To locate the share of Zn replaced by Mg that brings the Young's modulus of ZnSe (wurtzite) to 39 GPa (tolerance 2 GPa), we carried out a series of PBEsol calculations with VASP. Calculations are available only at the following settings: 0, 25, 50, 75 and 100 %.

An initial calculation at 0 % yields 73 GPa. Since the initial calculation was performed at the extreme setting and already exceeded the target, the search could continue in one direction only. The setting 25 % was examined next and yielded 61 GPa. A linear estimate from the last two results places the target near 71 %. At the closest available setting, 75 %, we obtain 45 GPa. From a linear estimate based on the last two runs, the target should be reached near 94 %. The run at 100 %, the nearest available setting, gives 40 GPa. This lies within the tolerance of the target value, and the search therefore stops here.